Tuning the maximum zone-centre phonon frequency without LO shift of PtO2 (Pnnm) by biaxial strain in the (001) plane

Which biaxial strain in the (001) plane gives PtO2 (Pnnm) a maximum zone-centre phonon frequency without LO shift of 678.5 cm⁻¹ within 4.0 cm⁻¹? Calculations with PET-OMat-S in UPET 0.3.1 answer this. Only -2.4, -1.2, 0, +1.2 and +2.4 % can be used as settings for the runs.

At 0 %, the first calculation yields 660.1 cm⁻¹. The value is below the target. To see the direction of change, the next run is at +1.2 %, which gives 642.8 cm⁻¹. A straight line through the last two runs reaches the target at about −1.3 %. The nearest available setting is −1.2 %, which gives 677.9 cm⁻¹. With 677.9 cm⁻¹ at −1.2 %, the target of 678.5 cm⁻¹ is reached in three runs.